### Searching crystals that contain bromine for a target volume per atom

Using CHGNet 0.3.0 in the chgnet package, we go through 9 crystals that contain bromine one by one, looking for a volume per atom of 44.243 Å³ within 1.000 Å³. For every candidate, the mean atomic mass is known in advance. Here they are:

```json
[
  {"candidate": "Rb2SiI5Br", "structure": "I4mm", "mean atomic mass (u)": 101.49},
  {"candidate": "CaBrCl", "structure": "half-Heusler", "mean atomic mass (u)": 51.81},
  {"candidate": "CsPbBr3", "structure": "cubic perovskite", "mean atomic mass (u)": 115.96},
  {"candidate": "Ca2Fe2BrClO4", "structure": "Cm", "mean atomic mass (u)": 37.12},
  {"candidate": "NaTiBrN", "structure": "R3m", "mean atomic mass (u)": 41.19},
  {"candidate": "KBrO3", "structure": "R3m", "mean atomic mass (u)": 33.40},
  {"candidate": "MgBrF", "structure": "P6_3/mmc", "mean atomic mass (u)": 41.07},
  {"candidate": "RbBr", "structure": "rock salt", "mean atomic mass (u)": 82.69},
  {"candidate": "K2ReBr6", "structure": "Fm-3m", "mean atomic mass (u)": 82.65}
]
```

For crystals that contain bromine, earlier calculations suggest that the mean atomic mass and the volume per atom tend to rise together: a higher mean atomic mass mostly means a larger volume per atom. That guides which candidate to try. Our first calculation is for CaBrCl and gives 28.130 Å³. Below the target. RbBr has a higher mean atomic mass, 82.69 u, and gives 44.012 Å³. That fits the target of 44.243 Å³, so this crystal is the answer.